Candidates from 10 crystals of space group Fm-3m are calculated one by one with r2SCAN in the unnamed code until one has a minimum direct gap of 4.99 eV within 0.10 eV. Previously calculated formation energies of the candidates are given in the table below.

\begin{tabular}{lr}
\hline
candidate & formation energy (eV/atom) \\
\hline
Cs2PtCl6 & -1.5274 \\
Cs2GePbI6 & -1.1887 \\
Cs2GePbCl6 & -1.6390 \\
Ca2ZrSnO6 & -2.8887 \\
Cs2ZrF6 & -3.6634 \\
HfTiPb2O6 & -2.6299 \\
Sr6HfO8 & -3.1800 \\
Sr2ZrSnO6 & -3.0229 \\
Cs2GePbBr6 & -1.4631 \\
Ba2TaGaO6 & -3.0136 \\
\hline
\end{tabular}

Earlier results for crystals of space group Fm-3m show that those with a higher formation energy mostly have a smaller minimum direct gap, which guides the choice. The first candidate, HfTiPb2O6, gives 2.97 eV. The value falls short of the target, so Cs2ZrF6, with a lower formation energy of -3.6634 eV/atom, comes next and gives 7.89 eV. From the last two results, a straight line suggests a formation energy of about -3.0542 eV/atom. Sr2ZrSnO6, with -3.0229 eV/atom, is nearest among the rest and gives 5.01 eV. It is thus the crystal sought, identified after three runs.